At which biaxial strain in the (001) plane does the in-plane stress of HgH4C4N2Cl2 (C2/m) reach 0.485 GPa? A deviation of 0.060 GPa is allowed. The runs use PBE+D3(BJ) in SIESTA. The settings at which a calculation may be performed are restricted to -1.6, -0.8, +0.8 and +1.6 %.

A first calculation at -1.6 % gives -0.640 GPa. So far the result was too low. It is known that more stretching needs more tensile stress. That pointed to -0.8 % as the next setting. The run gave -0.317 GPa. The value moved toward the target. It did not reach it. A run at +0.8 %, further in the same direction, gives 0.263 GPa. A straight line through the last two runs reaches the target at about +1.41 %. The nearest available setting is +1.6 %. It gives 0.504 GPa. The value is close enough to the target. No further runs are needed.